### Tuning the lattice parameter c of KScZr2O6 (Pmm2) by pressure

Target: a lattice parameter c of 4.89 Å for KScZr2O6 (Pmm2), within 0.01 Å. Setting: pressure. Method: PBEsol in VASP. Calculations are available only at 0, 3, 6 and 12 GPa.

The first run, at 0 GPa, gives 5.00 Å. So far the value is too high. The next setting is 6 GPa, chosen because pressure usually shortens the lattice parameters. It gives 4.94 Å. A straight line through the last two runs reaches the target at about 11.0 GPa. The nearest available setting is 12 GPa. It gives 4.89 Å. The result lies within the tolerance. The search ends after three runs.

Below, the runs appear in the order in which they were carried out.

| pressure (GPa) | c (Å) |
|---|---|
| 0 | 5.00 |
| 6 | 4.94 |
| 12 | 4.89 |